Here we search 8 crystals of four elements for a shear modulus of 13.5 GPa, allowing 3.0 GPa either way. Every calculation is a MACE-MPA-0 run in MACE, made for one candidate before moving on.

The following table lists the volume per atom of the candidates, as found in earlier calculations.

```
candidate	structure	volume per atom (Å³)
Al3Ga3In2N8	P-4	12.205
Ga3In3As4P2	C222	25.694
Mg3CdTe3Se	Pmm2	33.112
NiPd2RuGe2	P-4m2	14.765
RbScCuN2	P-4m2	19.321
HfTa2NbC4	R3m	11.513
Sr2NbPbO6	P4/mmm	15.390
GaB3SbAs3	Pmm2	17.152
```

Previous results for crystals of four elements suggest that a larger volume per atom generally accompanies a lower shear modulus. The choice of candidate is guided by this.

Starting with Al3Ga3In2N8, the calculation gives 92.9 GPa.

To bring the value down, we move to RbScCuN2, whose volume per atom of 19.321 Å³ is larger. Its result is 15.1 GPa.

This is the crystal that meets the target of 13.5 GPa, and we stop after two runs.